Which of 9 sheets that contain tellurium has an electron affinity of 4.09 eV, within 0.03 eV? Candidates are calculated one by one, using PBEsol in VASP 6.6.1. Relaxed structures from PBE served as the starting point for these calculations.

For each candidate, the band gap from previous calculations is tabulated below.

```
candidate    band gap (eV)
Sc2Te2Se               0.7
Sb2Te2S                0.7
Ga3TeSe2               1.5
InSbTe2Se              0.5
Hf3TeSe2S3             0.5
Ga6Te2SeS3             1.6
Sb2TeSe2               0.7
WMoTe4                 1.1
BiSb5Te3Se6            0.7
```

The selection draws on earlier results for sheets that contain tellurium, in which a larger band gap has mostly been accompanied by a smaller electron affinity.

The first candidate is Sb2TeSe2, with an electron affinity of 4.87 eV. Being too high, this points towards a larger band gap. The candidate Ga3TeSe2, with a band gap of 1.5 eV, gives 4.12 eV. This is the crystal sought, and the search ends after two runs.